The aim is to find which of 11 crystals that contain tin has a minimum direct gap of 2.8 eV, within 0.1 eV. The minimum direct gap is calculated for one candidate at a time with HSE06 in VASP 6.6.1. Geometries come from a prior relaxation with r2SCAN+rVV10.

For each candidate, the mean atomic mass is available in advance:

```
candidate          mean atomic mass (u)
Sn2TeSe (P2_1/m)                  111.0
Ge4SnTe4Se (R3m)                   99.9
GeSnO4 (P-3m1)                     42.6
TaSn2BiO6 (Pmm2)                   72.3
GeSnTeSe (Pm)                      99.5
SnO (wurtzite)                     67.4
Sc6Sn3Te11Se (Cm)                 100.4
SnS2 (CdI2 type)                   60.9
SnPbBr4 (P4/nmm)                  107.6
SnPbF4 (P4/nmm)                    67.0
SnO (Pmn2_1)                       67.4
```

The candidates are crystals that contain tin. For such crystals that contain tin, earlier results link a higher mean atomic mass with a smaller minimum direct gap in most cases. The choice relies on this link.

The first candidate is SnO (wurtzite), with a minimum direct gap of 1.8 eV. The value falls short of the target, so the search moves to a lower mean atomic mass. GeSnO4, at 42.6 u, gives 3.8 eV. On a linear estimate, the target corresponds to a mean atomic mass of about 55.0 u. Among the candidates not yet tried, SnS2 is closest with 60.9 u. Its result is 2.8 eV. This crystal meets the target, which ends the search.